To find the biaxial strain in the (001) plane at which Ta (bcc) has a basal-plane Drude plasma energy of 8.53 eV (within 0.02 eV), I ran PBE calculations in VASP. Only -1, -0.5, +0.5 and +1 % are available as settings for the runs.

At -0.5 %, the first calculation gives 8.81 eV. The result lies above the target, so a second point is needed to find the direction. At +1 % the value is 8.54 eV. With this result inside the tolerance, the search is complete after two runs.